### A search for band gap among crystals with the rock-salt structure that contain sulfur

Among 8 crystals with the rock-salt structure that contain sulfur, which one reaches a band gap of 0.82 eV, within 0.10 eV? Calculations with r2SCAN in VASP 6.6.1 go through them one at a time. Structure relaxation was done separately, with PBE, ahead of the calculations reported here. The table below gives the known mean atomic mass of each candidate.

```json
[
  {"candidate": "EuS", "mean atomic mass (u)": 92.0},
  {"candidate": "ScS", "mean atomic mass (u)": 38.5},
  {"candidate": "ErS", "mean atomic mass (u)": 99.7},
  {"candidate": "BaS", "mean atomic mass (u)": 84.7},
  {"candidate": "CaS", "mean atomic mass (u)": 36.1},
  {"candidate": "PbS", "mean atomic mass (u)": 119.6},
  {"candidate": "CdS", "mean atomic mass (u)": 72.2},
  {"candidate": "MgS", "mean atomic mass (u)": 28.2}
]
```

For crystals with the rock-salt structure that contain sulfur, earlier data suggest the mean atomic mass and the band gap mostly move in opposite directions: a higher mean atomic mass usually means a smaller band gap. This steers the search.

The first candidate is CaS, with a band gap of 2.82 eV.

The result is above the target. Moving to a higher mean atomic mass, we try BaS (84.7 u), which gives 2.51 eV.

Above target. Next is PbS, chosen for its higher mean atomic mass (119.6 u), and it gives 0.77 eV.

That matches 0.82 eV closely enough, so this crystal is the one.